# Finding the biaxial strain in the (0001) plane that gives TaMoSeS3 (P3m1) a target density

Runs with rev-vdW-DF2 in Quantum ESPRESSO 7.5 are to find the biaxial strain in the (0001) plane at which the density of TaMoSeS3 (P3m1) is 6.48 g/cm³, within 0.01 g/cm³. Choice of setting is restricted to -0.5, 0, +0.5 and +1 %.

First run at 0 %: 6.50 g/cm³. Value too high. Because stretching a crystal usually lowers its density, the search moves to +0.5 %. Result: 6.45 g/cm³. 0 % and +0.5 % are neighbouring settings, and the target of 6.48 g/cm³ falls between their results, yet neither result is within tolerance. The search ends without a match. The closest result is 6.50 g/cm³, for 0 %. Linear interpolation puts the target at about +0.20 %.